**Looking through crystals that contain lithium for a given density**

The question is which of 12 crystals that contain lithium has a density of 3.90 g/cm³, within 0.10 g/cm³. The density is calculated for one candidate at a time with r2SCAN in VASP 6.6.1.

Here is the mean atomic mass of each candidate, known beforehand.

```json
[
  {"candidate": "Li2MgSnSe2S2", "structure": "Pc", "mean atomic mass (u)": 47.4},
  {"candidate": "NaLi3I4", "structure": "Pm-3m", "mean atomic mass (u)": 68.9},
  {"candidate": "Li2InPb", "structure": "Heusler", "mean atomic mass (u)": 84.0},
  {"candidate": "NaLi2LaP2", "structure": "P-3m1", "mean atomic mass (u)": 39.6},
  {"candidate": "Li6I3N", "structure": "I4/m", "mean atomic mass (u)": 43.6},
  {"candidate": "Li4ICl3", "structure": "Pm-3m", "mean atomic mass (u)": 32.6},
  {"candidate": "Li3NbS4", "structure": "P-43m", "mean atomic mass (u)": 30.2},
  {"candidate": "K5LiSe3", "structure": "P-62m", "mean atomic mass (u)": 48.8},
  {"candidate": "NaLiY2Te4", "structure": "Cm", "mean atomic mass (u)": 89.8},
  {"candidate": "Na2LiF4", "structure": "spinel", "mean atomic mass (u)": 18.4},
  {"candidate": "LiInTe2", "structure": "I-42d", "mean atomic mass (u)": 94.2},
  {"candidate": "Li2GaBiO4", "structure": "P-3m1", "mean atomic mass (u)": 44.6}
]
```

Earlier results for crystals that contain lithium show that those with a higher mean atomic mass mostly have a higher density. This guides the choice of the next candidate.

The calculation for LiInTe2, the first candidate, gives 4.70 g/cm³.

The result is above the target. I turn to a crystal with a lower mean atomic mass, Li2InPb (84.0 u), which gives 6.76 g/cm³.

The result for Li2InPb goes against the guide, so mean atomic mass cannot be the only factor. The search continues from here. Since the value is too high, a lower mean atomic mass is needed. Li4ICl3 has 32.6 u and gives 2.74 g/cm³.

A straight line through the last two results puts the target at a mean atomic mass of about 47.4 u. Of those left, Li2MgSnSe2S2 comes nearest (47.4 u). It gives 3.28 g/cm³.

A linear estimate from the last two results gives a mean atomic mass of about 64.4 u. The closest remaining candidate is NaLi3I4 (68.9 u). Its result is 3.95 g/cm³.

So this is the crystal that fits the target of 3.90 g/cm³. The search ends after five runs.